This memo sets out a search for the thickness of a film with (100) faces giving HfNi4W (C2/m) a density of states near the Fermi level of 0.934 states/eV per atom within 0.030 states/eV per atom, using PBEsol calculations in GPAW 26.7.0. Calculations can only be run at the following settings: 3.9, 7.8, 11.7 and 15.6 Å.

We began at 11.7 Å, which gives 0.692 states/eV per atom.
The result falls short of the target, but one run cannot show the trend. A second run at 7.8 Å gives 0.924 states/eV per atom.
This meets the target of 0.934 states/eV per atom within tolerance. The search is complete after two runs.